The strain normal to the plane of TiMoN2 (P6_3/mmc) was calculated with VASP at the PBEsol level for several values of the biaxial strain in the (0001) plane, until a value of 0.431 % was reached within 0.090 %. Runs can be performed only at the settings -2, -1, +1 and +2 %, and no intermediate values are accessible.

A value of −0.835 % resulted from the initial run at +2 %. The value obtained so far was too low. Since a crystal that is stretched in a plane usually gets thinner across it, the search moved to +1 %, which gave −0.413 %. From a straight line through the two most recent points, the target is expected at about −1.0 %. The run at −1 %, the nearest available setting, yielded 0.429 %. This result agrees with the target within the tolerance, so that no further runs were required.